Which pressure gives Sc2AlInN4 (Imma) a lattice parameter a of 6.37 Å, within 0.01 Å? Runs with PET-OMat-S in UPET 0.3.1 settle the question. Calculations are available only at the following settings: 0, 3, 6 and 9 GPa.

The first run, at 6 GPa, gives 6.30 Å. The value so far is too low. Since pressure usually shortens the lattice parameters, the next run uses 3 GPa, which gives 6.33 Å. The last two runs, joined by a straight line, meet the target at about -1.0 GPa. The run at 0 GPa, the nearest available, gives 6.36 Å. With this value inside the tolerance, the search is complete after three runs.